Here is how I searched 9 crystals of space group Pmn2_1 for a band gap of 0.191 eV, to within 0.040 eV. Each candidate was calculated separately with LDA in GPAW. The structures themselves come from an earlier relaxation with rev-vdW-DF2.

The mean atomic mass is already known for every candidate, and I list it below.

| candidate | mean atomic mass (u) |
|---|---|
| SnPbTe2 | 145.28 |
| GeSnPCl | 64.44 |
| GeSnTe2 | 111.63 |
| PbSnS2 | 97.51 |
| SiPbS2F2 | 56.23 |
| SnPbSe2 | 120.96 |
| HgSnTeSe | 131.47 |
| CdSnTeSe | 109.42 |
| Ge2IN | 71.54 |

Earlier results for crystals of space group Pmn2_1 show that those with a higher mean atomic mass mostly have a smaller band gap, so I used that to guide my choice. I began with HgSnTeSe and found a band gap of 0.000 eV. As the last result was too low, the search moved to a lower mean atomic mass and took GeSnTe2 (111.63 u), giving 0.000 eV. That was too low. I tried PbSnS2 next, with a mean atomic mass of 97.51 u, which is lower, and found 0.885 eV. A linear estimate from the two latest results gives a mean atomic mass near 108.58 u. I picked CdSnTeSe, whose mean atomic mass of 109.42 u is closest, and found 0.204 eV. So this one fits, and I did not need to look further.